## Matching a required Young's modulus among crystals that contain oxygen

Task: find which of 11 crystals that contain oxygen has a Young's modulus of 44.2 GPa, within 7.0 GPa. Young's modulus is calculated one candidate at a time with SevenNet-l3i5 in SevenNet. Earlier calculations provide the following volumes per atom for the candidates.

\begin{tabular}{lrr}
\hline
candidate & structure & volume per atom (Å³) \\
\hline
GaAgO2 & R-3m & 12.55 \\
SrCaW2O8 & I-4 & 14.49 \\
HfTiSn2O8 & C2/m & 12.19 \\
ZrHf4SnO12 & I222 & 25.19 \\
La2HgSnO6 & R-3 & 15.74 \\
NaLaZr2O6 & P4/mmm & 14.38 \\
TiNbO4 & Pmn2\_1 & 11.48 \\
HfTi2TaO8 & Pmmm & 11.66 \\
NaLaTi2O6 & P4/mmm & 11.96 \\
CdO & rock salt & 13.71 \\
Li4AlGa3O8 & P1 & 11.04 \\
\hline
\end{tabular}

Among crystals that contain oxygen, a larger volume per atom has mostly gone with a lower Young's modulus in earlier results. The search uses this to choose candidates.

First run: CdO, giving 113.2 GPa.

The result is above target. Next is La2HgSnO6, with a larger volume per atom of 15.74 Å³, giving 48.2 GPa.

With this result inside the tolerance, this crystal is the answer. The search ends.